Calculations with PBEsol, performed in VASP, are used to find the pressure at which Zn2TeSe (P3m1) has a minimum optical phonon frequency of 36.1 cm⁻¹, allowing a deviation of 0.2 cm⁻¹. Calculations are available only at the settings 0, 2, 4, 6 and 8 GPa.

At 0 GPa, the first calculation yields 41.4 cm⁻¹. First run: extreme setting, value too high. Only the settings on one side remain, so 4 GPa comes next. Result: 36.8 cm⁻¹.

A further step in the same direction is needed, as the target was not yet reached. At 6 GPa, the result is 35.7 cm⁻¹. No available setting meets the tolerance. The settings 4 GPa and 6 GPa are neighbours, and the target of 36.1 cm⁻¹ lies between their results, but neither result is close enough. The closer of the two is 6 GPa, with 35.7 cm⁻¹. A straight line between the two results reaches the target at about 5.3 GPa.